### Search for a specified maximum zone-centre phonon frequency without LO shift in crystals of three elements

The aim is to find, among 10 crystals of three elements, one whose maximum zone-centre phonon frequency without LO shift equals 229.38 cm⁻¹ within 20.00 cm⁻¹. Candidates are calculated one at a time with PBEsol, using VASP.

Earlier calculations give the volume per atom for every candidate, as listed in the following table.

```
candidate         structure  volume per atom (Å³)
Ag2IBr                  R3m                  31.2
CsPbI3     cubic perovskite                  49.1
GaB3P4                P-43m                  13.5
Sr3AsCl3              Pm-3m                  31.2
Zr2RuSi            P6_3/mmc                  18.4
TiNbC2                 R-3m                  10.5
HfRhSb         half-Heusler                  20.1
Hf2NiRu              P4/mmm                  16.0
ZnSnSe2               P-4m2                  28.8
VPbSe3     cubic perovskite                  22.9
```

The choice of candidates follows a trend from earlier results for crystals of three elements: a larger volume per atom mostly comes with a lower maximum zone-centre phonon frequency without LO shift. GaB3P4 is calculated first and gives a maximum zone-centre phonon frequency without LO shift of 710.40 cm⁻¹. This is above the target, so a crystal with a larger volume per atom is next: Ag2IBr, with 31.2 Å³. It gives 138.14 cm⁻¹. A straight line through the two most recent results meets the target at a volume per atom near 28.4 Å³. The nearest remaining candidate, ZnSnSe2 with 28.8 Å³, gives 181.15 cm⁻¹. The linear estimate from the last two results places the target near a volume per atom of 26.1 Å³. The closest remaining candidate is VPbSe3, at 22.9 Å³, which yields 238.70 cm⁻¹. This crystal is therefore the one sought, found after four runs.